## The strain along [0001] under uniaxial stress at which Si4SnC5 (P3m1) attains a chosen mean nearest-neighbour distance

Here the question is at which strain along [0001] under uniaxial stress the mean nearest-neighbour distance of Si4SnC5 (P3m1) comes to 1.9065 Å (within 0.0020 Å). Calculations with MACE-MPA-0 in MACE provide the answer. Runs are available at -2, -1, 0, +1 and +2 % and at no other settings.

Our first calculation was done at 0 %. It yields 1.9165 Å.

The value so far is too high. Since stretching a crystal usually moves its atoms apart, the next run moved to -1 %, which gave 1.9072 Å. At -1 % we obtain 1.9072 Å, close enough to 1.9065 Å, and the search ends after two runs.